Which of 14 crystals that contain fluorine has a band gap of 10.93 eV, within 0.40 eV? Band gap is calculated for one candidate at a time with DSH in VASP. Before the property calculations, each structure was relaxed with HSE06. Each candidate is listed with its known mean atomic mass.

| candidate | structure | mean atomic mass (u) |
|---|---|---|
| NbTlF8 | Amm2 | 44.9 |
| CaHF | P4/nmm | 20.0 |
| CaHF | P-43m | 20.0 |
| InAsF6 | R-3 | 38.0 |
| BaGeF6 | R-3m | 40.5 |
| Sr4Cu4Se2SOF4 | I4mm | 55.4 |
| Sr2Cu2SeSF2 | P4mm | 56.4 |
| InPF6 | R-3 | 32.5 |
| BaSiF6 | R-3m | 34.9 |
| VTlF8 | Amm2 | 40.7 |
| Sr2Cu2SeOF2 | P4mm | 54.4 |
| TlSbF8 | Amm2 | 47.8 |
| TaTlF8 | Amm2 | 53.7 |
| InSbF6 | R-3 | 43.8 |

Trend used for selection, valid for crystals that contain fluorine: a higher mean atomic mass usually goes with a smaller band gap, according to earlier results.

The first candidate is BaSiF6. Its band gap is 13.86 eV.

Too high. Next candidate with a higher mean atomic mass: NbTlF8 (44.9 u), result 5.78 eV.

Fitting a straight line to the last two points gives a mean atomic mass of about 38.5 u. InAsF6, at 38.0 u, is the nearest match left. It yields 7.09 eV.

Status: no match. Expected mean atomic mass range, from the results so far and the search rule: 34.9 u to 38.0 u. Untried candidates in that range: none. Closest result: BaSiF6, with 13.86 eV.